### Finding the pressure that gives BPO4 (I-4) a target volume per atom

The target here is a volume per atom of 11.0 Å³ for BPO4 (I-4), accepted within 0.1 Å³. Runs at different values of the pressure are calculated with PET-OMat-S in UPET until one meets it. Runs are available only at the following settings: 0, 1.5, 3 and 4.5 GPa.

At 4.5 GPa, the first calculation gives 10.2 Å³. The current result is too low. Since pressure lowers the volume per atom, the next setting is chosen on the side that corrects this, which is 3 GPa. It gives 10.5 Å³. The last two results define a straight line that reaches the target at about 0.5 GPa. Since the closest setting available is 0 GPa, the next run uses it and gives 11.0 Å³. This result is within the tolerance, so the search ends here.